You wanted to know what isotropic strain brings the energy above the undeformed crystal of PbO (P4/nmm) to 3.9 meV/atom, give or take 1.0 meV/atom. I ran PBEsol calculations in the unnamed plane-wave code to find out. Bear in mind that the only settings available for runs are -3, -2.4, -1.8, -1.2 and -0.6 %.

A first calculation at -0.6 % came out at 1.0 meV/atom.

Because the energy rises as the crystal is deformed further, a value that is too low tells you which side of the range to search. I therefore went to -1.2 % and got 4.0 meV/atom.

That falls within the tolerance, so no further runs were needed.